# Which of the crystals that contain molybdenum meets a maximum zone-centre phonon frequency without LO shift target

Of 14 crystals that contain molybdenum, which reaches a maximum zone-centre phonon frequency without LO shift of 218 cm⁻¹ (tolerance 20 cm⁻¹)? Each candidate is calculated in turn with PET-OMat-S in UPET.

Listed below, the mean atomic mass of every candidate, known beforehand.

```
candidate     structure  mean atomic mass (u)
IrMoSi     half-Heusler                 105.4
Al10CuMo            R-3                  35.8
WMo2Si6            C222                  60.5
WMo3              Fm-3m                 117.9
CoMo3            P4/mmm                  86.7
TaNbW2Mo4          R-3m                 128.2
TiVMoN3            Imm2                  39.5
NbMo3O8            P2/m                  42.4
RuMo5N6           P-3m1                  55.4
TiMoSi2            Pmm2                  50.0
TaWMo2Si8          Cmm2                  65.1
Ti5MoN6            C2/m                  34.9
TaMo3N4           P-3m1                  65.6
CuRhMo2            P4mm                  89.6
```

Earlier results for crystals that contain molybdenum show that a higher mean atomic mass mostly goes with a lower maximum zone-centre phonon frequency without LO shift. This guides the choice of the next candidate.

Run 1: Ti5MoN6. Result 576 cm⁻¹.

A higher mean atomic mass should lower the result. Candidate IrMoSi (105.4 u) gives 289 cm⁻¹.

A straight line through the last two results puts the target at a mean atomic mass of about 122.8 u. Nearest among those left: WMo3 (117.9 u), giving 223 cm⁻¹.

This crystal is the one sought. Search complete.